The question considered here is the pressure at which AlAgSe2 (I-42d) attains a minimum direct gap of 2.265 eV, with a tolerance of 0.020 eV. Calculations with HSE06@PBE, carried out in GPAW, are used to answer it. The underlying structures are those obtained from an earlier relaxation with PBE. Calculations are available only at 0, 1.5, 3 and 6 GPa.

Initially, a run is made at 0 GPa. It returns 2.108 eV. A value that is too low at the very edge of the range leaves only one direction open. Accordingly, 1.5 GPa is tried next, with a result of 2.192 eV. A linear estimate from the last two runs places the target at about 2.8 GPa. The run is made at 3 GPa, the nearest available setting, and gives 2.270 eV. The result meets the target of 2.265 eV within the tolerance, so the search stops after three runs.